# Finding the biaxial strain in the (0001) plane that gives Sc2AlGaO6 (P-6m2) a chosen band gap

For Sc2AlGaO6 (P-6m2), the band gap is to reach 3.39 eV, within 0.01 eV. The biaxial strain in the (0001) plane needed for this is found with PBEsol calculations in CP2K. The structures used here come from an earlier relaxation with LDA. Runs are available only at -3, -2, -1 and 0 %.

The first setting is −2 %. It gives 3.35 eV.

This is too low. One run does not show which way to go. So a second run is made at −3 %. It gives 3.39 eV. The result is close enough to the target. The search took two runs.